# Tuning the lattice parameter b of ZrTi2VSi4 (Pmmm) by pressure

This memo reports a search for the pressure at which ZrTi2VSi4 (Pmmm) has a lattice parameter b of 4.213 Å, to within 0.008 Å. All runs use LDA in the unnamed plane-wave code. Only the following settings can be checked: 0, 3, 6 and 12 GPa.

At 0 GPa, the starting point, the result is 4.262 Å. So far the value is too high, and pressure usually shortens the lattice parameters. On that basis 3 GPa is next. Outcome: 4.218 Å. The result meets the target (4.213 Å) within tolerance. Search complete.